A search of crystals of space group P-4m2 by bulk modulus

I used PBE in VASP to find which of 12 crystals of space group P-4m2 reaches a bulk modulus of 56.22 GPa. The tolerance was 2.00 GPa, and each run covered one candidate.

Each candidate's mean nearest-neighbour distance is known from earlier calculations, as follows:

```
candidate  mean nearest-neighbour distance (Å)
GaAlAs2                                  2.484
GaAlP2                                   2.382
AlInAs2                                  2.542
KNa3Se2                                  3.051
Nb2AsPO10                                1.663
ZnCuO2                                   1.989
GaAlSb2                                  2.695
Al4Sb3As                                 2.630
GaBP2                                    2.122
ZnBeS2                                   2.194
Hg2PbP2                                  2.851
Cu3Ag3N2                                 2.008
```

Among crystals of space group P-4m2, a larger mean nearest-neighbour distance mostly goes with a lower bulk modulus. That is what earlier results show. It guided my choice here.

The search began with Cu3Ag3N2. That gives 89.07 GPa.

The result is above the target. I moved to a crystal with a larger mean nearest-neighbour distance, GaAlAs2 with 2.484 Å. It comes out at 64.14 GPa.

The linear estimate from the last two results points to a mean nearest-neighbour distance near 2.635 Å. The closest remaining candidate is Al4Sb3As, with 2.630 Å. Its result is 53.06 GPa.

Joining the last two results with a straight line, the target falls at a mean nearest-neighbour distance of about 2.588 Å. Of the remaining crystals, AlInAs2 is closest, at 2.542 Å. It gives 57.48 GPa.

So this is the crystal that meets 56.22 GPa.